The question addressed here is which share of Si replaced by Al gives ZrTiSi2Ge2 (C2) a distance to the site's neighbours of 2.8145 Å, with a tolerance of 0.0020 Å. The answer is obtained from PBEsol calculations in the unnamed plane-wave code. Runs can be carried out at 0, 8.33, 12.5 and 25 % only.

The search begins at 12.5 %, where the result is 2.8092 Å. The result lies below the target. To establish which way the value moves, a further run is made at 0 %. It yields 2.7787 Å.

The direction of the last step was wrong. A run at 25 %, on the opposite side, yields 2.8154 Å. This result is within the tolerance, and the search ends after three runs. From the runs on either side, the setting that gives exactly 2.8145 Å is estimated by interpolation to be about 23.19 %.

The runs described above are listed below in the order in which they were performed.

```
share replaced (%)	mean distance to neighbours (Å)
12.5	2.8092
0	2.7787
25	2.8154
```